The aim is to find the strain along a shortest lattice vector under uniaxial stress at which the minimum direct gap of MoS2 (single layer) reaches 1.533 eV, within 0.008 eV. This is determined with PBE+SOC calculations in GPAW 26.7.0. The geometries were taken from earlier relaxations with PBE. Runs are available at -2, -1, 0, +1 and +2 % and at no intermediate or further settings.

A first run at 0 % results in 1.577 eV.

Too high a value was obtained. With only one run the direction is unknown, so a second one is done at +1 %. It gives 1.538 eV. This meets the target within the tolerance. The search stops here, with two runs made in total.